Using VASP with MS2, the formation energy is calculated for one candidate at a time, to find which of 8 crystals that contain germanium has a value of 0.2021 eV/atom, within 0.0400 eV/atom. The volume per atom of each candidate is already known from earlier calculations and is listed in the table below.

| candidate | structure | volume per atom (Å³) |
|---|---|---|
| Si3Ge5 | P3m1 | 21.771 |
| SiGe2Sn | R3m | 24.823 |
| SiGe5Sn2 | P3m1 | 25.437 |
| MgGeN2 | P3m1 | 12.049 |
| SiGe4 | I-4m2 | 22.339 |
| Ge4SnPb4C | R3m | 28.454 |
| Hf2SiGeO8 | I-4m2 | 11.054 |
| Ca3GeN | Pm-3m | 21.823 |

Earlier results for crystals that contain germanium show that those with a larger volume per atom mostly also have a higher formation energy. This was used to guide the choice of candidates. Starting with Hf2SiGeO8, the formation energy comes out as -3.0711 eV/atom. The value is too low. The next choice is therefore Ge4SnPb4C, which has a larger volume per atom of 28.454 Å³, and its result is 0.5830 eV/atom. The last two results give a straight line. The target lies at a volume per atom of about 26.640 Å³. Of the candidates left, SiGe5Sn2 is closest (25.437 Å³). It gives 0.0916 eV/atom. Since no untried candidate has a volume per atom between 25.437 Å³ and 28.454 Å³, which is where the results and the search rule place the wanted crystal, the search ends without a result. SiGe5Sn2 came closest, with 0.0916 eV/atom.